Which of 10 crystals that contain silicon has a formation energy of -0.3995 eV/atom, within 0.0500 eV/atom? To answer this, the formation energy is calculated with AM05 in SIESTA for one candidate after another. Previous calculations provide the volume per atom for all candidates, summarised here.

```
candidate,structure,volume per atom (Å³)
Ti2TaNbSi2Ge2,Pmm2,15.64
CoNiPt6Si8,Cm,14.02
SiGe5Sn2,Pm,25.85
Mg3ZnSi2O8,R-3m,9.59
Si3N4,Fd-3m,8.35
Si4Ge5Sn,I-4,23.01
MoSiC2,P3m1,11.46
CaAl2Si2,P-3m1,20.59
Cu2Si,P-62m,11.80
WSi2,P6_222,13.27
```

Since earlier results for crystals that contain silicon mostly pair a larger volume per atom with a higher formation energy, the volume per atom of each candidate serves as a guide to its formation energy.

The search begins with Si3N4. Its formation energy is -1.2326 eV/atom. The result is below the target. We therefore move to a crystal with a larger volume per atom, namely CoNiPt6Si8 (14.02 Å³), which gives -0.7062 eV/atom. From the last two results, a straight line reaches the target at a volume per atom of roughly 17.32 Å³. The remaining candidate closest to this is Ti2TaNbSi2Ge2, at 15.64 Å³, and it gives -0.4281 eV/atom. That value is close enough to -0.3995 eV/atom, so this crystal is the one sought, found after three runs.